## Locating a prescribed formation energy within a set of crystals of space group Cm

The search covers 9 crystals of space group Cm. The target is a formation energy of −2.32 eV/atom with a tolerance of 0.10 eV/atom, and each candidate is calculated singly with LDA in the unnamed plane-wave code.

Previous calculations have determined the mean nearest-neighbour distance of all candidates. The table gives these results.

```json
[
  {"candidate": "Mg2CdHg2Te3S2", "mean nearest-neighbour distance (Å)": 2.59},
  {"candidate": "Nb4AsP3", "mean nearest-neighbour distance (Å)": 2.52},
  {"candidate": "ZrTi2Pb3O9", "mean nearest-neighbour distance (Å)": 2.00},
  {"candidate": "Ti2SnPb3O9", "mean nearest-neighbour distance (Å)": 2.01},
  {"candidate": "Al5GaAs3P2N", "mean nearest-neighbour distance (Å)": 2.22},
  {"candidate": "GaAlAs2", "mean nearest-neighbour distance (Å)": 2.43},
  {"candidate": "GaAlSb2", "mean nearest-neighbour distance (Å)": 2.62},
  {"candidate": "TiTa2VO8", "mean nearest-neighbour distance (Å)": 1.88},
  {"candidate": "TiTaNbVO8", "mean nearest-neighbour distance (Å)": 1.88}
]
```

Earlier work on crystals of space group Cm links the mean nearest-neighbour distance to the formation energy. Where the mean nearest-neighbour distance is larger, the formation energy is mostly higher as well. This guides the selection.

1. The calculation begins with ZrTi2Pb3O9 and yields −2.67 eV/atom.
2. The result is below the target. Moving to a larger mean nearest-neighbour distance leads to Ti2SnPb3O9, whose mean nearest-neighbour distance is 2.01 Å. The calculation gives −2.31 eV/atom.

This crystal is therefore the one sought, and the search ends.